## Setting the volume per atom of Sr2AlCdBi4 (I-4m2) by means of biaxial strain in the (001) plane

This section looks for the biaxial strain in the (001) plane that gives Sr2AlCdBi4 (I-4m2) a volume per atom of 30.847 Å³, within 0.040 Å³. All runs use PBE in Quantum ESPRESSO 7.5. Calculations are available only at -4.5, -3, -1.5 and 0 %.

The starting point is −1.5 %. There the value is 31.155 Å³. A result that is too high calls for a change of setting. The change is chosen because stretching a crystal usually gives it more volume. −4.5 % is taken next. It yields 30.730 Å³. A straight line through the last two runs reaches the target at about −3.7 %. The nearest available setting is −3 %. It gives 30.846 Å³. The target of 30.847 Å³ is met at −3 %, with 30.846 Å³. In total, three runs were needed.